At which volume per atom does the pressure of Re (diamond) hit -14.2 GPa, within 2.0 GPa? We find out by running BLYP calculations in VASP. We can run the calculations at 20.637, 22.513, 23.45, 23.451 and 26.264 Å³ and at no other settings.

Our first run is at 23.45 Å³. It comes out at -0.4 GPa. So far the result is too high. We know that a smaller volume means a higher pressure, so that points to 26.264 Å³ as the next setting. It gives -14.4 GPa. Good enough: it is inside the tolerance band around -14.2 GPa, so no further runs are needed.